Which of 10 crystals that contain cadmium has a longitudinal speed of sound of 3.86 km/s, within 0.06 km/s? The longitudinal speed of sound is calculated with PET-MAD-S 1.6 in UPET, one candidate at a time.

Known from earlier calculations, the mean nearest-neighbour distance of each candidate is given in the following table.

```
candidate,mean nearest-neighbour distance (Å)
Zr2CdHgS6 (R32),2.4963
Cs2CdPbCl6 (Fm-3m),2.8899
MgBeCd2Te4 (P3m1),2.6778
LaY2Cd3 (P-3m1),3.2304
TlCdI3 (Cmcm),3.0972
Mg3Cd3Te5Se (P3m1),2.7598
AlGa2Cd3Bi3Te3 (Cc),2.7444
Cd5Te4Se (I-4),2.7560
CdZnS2 (Pmc2_1),2.3873
ZnCdSe2 (P-4m2),2.5152
```

For crystals that contain cadmium, the mean nearest-neighbour distance and the longitudinal speed of sound mostly move in opposite directions in earlier results, with a larger mean nearest-neighbour distance going with a lower longitudinal speed of sound. The choice below follows this. Starting with TlCdI3, the result is 2.24 km/s. The result is too low, so the search moves to a smaller mean nearest-neighbour distance. For ZnCdSe2, with 2.5152 Å, the value is 3.90 km/s. That is close enough to 3.86 km/s: ZnCdSe2 gives 3.90 km/s, and two runs were needed.